We look among 10 crystals that contain gallium for one with a longitudinal speed of sound of 7.81 km/s, within 0.10 km/s. Each candidate is calculated separately with r2SCAN+rVV10 in the unnamed plane-wave code.

The mean atomic mass is already known for every candidate and is listed below.

\begin{tabular}{lr}
\hline
candidate & mean atomic mass (u) \\
\hline
AlGaSbAs (R3m) & 73.3 \\
AlGa5N6 (P3m1) & 38.3 \\
GaAlN2 (P-4m2) & 31.2 \\
GaCuSe2 (P-4m2) & 72.8 \\
GaAlAs2 (P-4m2) & 61.6 \\
Al2Ga3InN6 (P31m) & 38.5 \\
GaInAs2 (R3m) & 83.6 \\
GaInAs2 (Amm2) & 83.6 \\
YGaInN3 (P3m1) & 52.6 \\
YGa2N3 (P-3m1) & 45.1 \\
\hline
\end{tabular}

Among crystals that contain gallium, a higher mean atomic mass has so far mostly gone with a lower longitudinal speed of sound. This guides the choice of the next candidate.

The first calculation, for YGaInN3, gives 6.33 km/s.

With the value too low, the next choice is GaAlN2, which has a lower mean atomic mass of 31.2 u and gives 8.77 km/s.

A linear estimate from the last two points suggests a mean atomic mass near 39.6 u. The closest remaining candidate is Al2Ga3InN6, at 38.5 u, which gives 7.80 km/s.

So this is the crystal we were looking for.